A target Sommerfeld coefficient among crystals that contain vanadium

Which of 10 crystals that contain vanadium has a Sommerfeld coefficient of 7.2 mJ/(K²·mol of atoms), within 0.1 mJ/(K²·mol of atoms)? To find out, we calculate the Sommerfeld coefficient with PBEsol+DMFT in w2dynamics, one candidate at a time. The structures themselves come from an earlier relaxation with rVV10, not from the method used for the properties. The DMFT results are for the paramagnetic state at 600 K. Before starting, it helps to look at the quasiparticle mass enhancement of the candidates, which earlier calculations have already provided.

| candidate | structure | mass enhancement |
|---|---|---|
| VPt2S6 | C2/m | 1.992 |
| VSe2 | CdI2 type | 1.644 |
| HfVSe2S2 | P3m1 | 1.945 |
| HfVSe4 | P-3m1 | 2.017 |
| VTe2 | CdI2 type | 2.218 |
| ZrVS4 | P-3m1 | 1.829 |
| HfVS4 | P-3m1 | 1.800 |
| VSnS4 | P-3m1 | 1.883 |
| HfVSe2S2 | P-3m1 | 2.047 |
| VS2 | P6_3mc | 1.429 |

Our choice was guided by earlier results for crystals that contain vanadium, which show that those with a larger quasiparticle mass enhancement mostly also have a larger Sommerfeld coefficient.

We begin the search with HfVS4 and obtain a Sommerfeld coefficient of 5.6 mJ/(K²·mol of atoms).

That lies below the target, so we move to HfVSe4, which has a larger quasiparticle mass enhancement of 2.017. The calculation gives 5.4 mJ/(K²·mol of atoms).

Against the rule of thumb, HfVSe4 takes us further from the target. The quasiparticle mass enhancement is clearly not the whole story, but the search goes on. We need to bring the value up, so the next crystal should have a larger quasiparticle mass enhancement. We pick VTe2 (2.218) and get 7.2 mJ/(K²·mol of atoms).

This crystal fulfils the target of 7.2 mJ/(K²·mol of atoms). It is the one we were looking for, found after three runs.